For TiCo2Sn (Heusler), we vary the pressure until the mean nearest-neighbour distance matches 2.6213 Å to within 0.0010 Å, calculated with PBE in GPAW. No setting other than 0, 1.5, 3 and 4.5 GPa can be sampled.

The search begins at 0 GPa, with a result of 2.6360 Å. 1.5 GPa is chosen next because the value is too high and pressure usually brings the atoms closer together. This run gives 2.6283 Å.

A linear estimate from the last two points places the target near 2.9 GPa. We run the closest setting, 3 GPa, and obtain 2.6209 Å. The search is complete after three runs, since this value matches the target within the tolerance.